At which pressure does the volume per atom of HfO2 (P4_2/nmc) come to 11.23 Å³, within 0.03 Å³? This question is answered here with PBE calculations in VASP 6.6.1. Only the settings 0, 2.5, 5, 7.5 and 10 GPa were available for the runs.

At 5 GPa, the first calculation gives 10.93 Å³. Physics gives a clear hint here: pressure lowers the volume per atom. With the value too low, the next setting to try was 0 GPa, and it produced 11.22 Å³. That is within the tolerance, so this run concluded the search.